Using the unnamed code and r2SCAN, we search for the strain along [001] under uniaxial stress at which YRu2P2 (I4/mmm) reaches a transverse strain of 0.388 % within 0.040 %. Calculations are available only at the following settings: -2, -1, +1 and +2 %.

We begin at +2 % and obtain −0.366 %. Recall that a crystal that is stretched in one direction usually shrinks across it. The value so far being too low, the next run takes −1 %, and the result is 0.196 %. Next, a straight line through the two latest points suggests about −2.0 %. The nearest available choice, −2 %, yields 0.405 %. This is within the tolerance, so the search ends.